Calculations with r2SCAN in the unnamed plane-wave code are used to find the pressure at which Ti3GeC2 (P6_3/mmc) has a lattice parameter c of 17.7672 Å, to within 0.0070 Å. The choice is limited to 0, 1.5, 3 and 4.5 GPa, because runs were possible only at these settings.

The search begins at 0 GPa, and the result there is 17.8149 Å. Up to this point the value was too high. It is known that pressure usually shortens the lattice parameters, so the search moved to 3 GPa and obtained 17.7198 Å. A linear estimate from the last two runs puts the target at about 1.5 GPa, so the next run is at 1.5 GPa, the nearest setting available. It gives 17.7666 Å. This is within the tolerance, so the search ended after three runs.

The runs described so far are summarised below in the order in which they were made.

```
pressure (GPa)	c (Å)
0	17.8149
3	17.7198
1.5	17.7666
```